### A worked example: screening crystals that contain carbon by bulk modulus

Our goal is a crystal with a bulk modulus of 200.46 GPa, within 5.00 GPa, chosen from 10 crystals that contain carbon. The calculations use PET-MAD-S 1.6 in UPET, and we run them for one candidate at a time.

For each candidate, the volume per atom is already known from earlier calculations. The table that follows lists them.

```
candidate    structure  volume per atom (Å³)
Hf3AlC            Cmcm                17.233
TiMoSiC            R3m                12.853
B2CS               R3m                 9.086
Ti2Nb2C3N       I4/mmm                10.648
Nb2SiC            R-3m                14.057
ZrTa4W3C8          R3m                11.049
Zr3GeSnC3          R3m                17.640
HfTi5C3N3           Cm                10.244
Zr2VCN2           P3m1                11.247
Si9GePb2C12       P3m1                11.649
```

Among crystals that contain carbon, a larger volume per atom mostly goes together with a lower bulk modulus, as earlier results show. This gives us a useful hint for choosing the next candidate.

1. The first candidate is Hf3AlC. Its bulk modulus comes out as 125.70 GPa.
2. Too low, so next comes Nb2SiC with a smaller volume per atom of 14.057 Å³, giving 196.99 GPa.

That is within the tolerance, which means we have found the crystal we wanted.